Which biaxial strain in the (10-10) plane brings the mean nearest-neighbour distance of Zr6NiTe2 (P-62m) to 2.747 Å? We accept anything within 0.002 Å. To find out, we run LDA in VASP 6.6.1. There are runs at -2.4, -1.6, -0.8 and 0 %. Those are the only settings we can use.

First try: 0 %. That gives 2.774 Å. The value came out too high. What we know is that stretching a crystal usually moves its atoms apart. So −1.6 % is the sensible next step. It gives 2.748 Å. This is close enough to 2.747 Å. We are done, after two runs.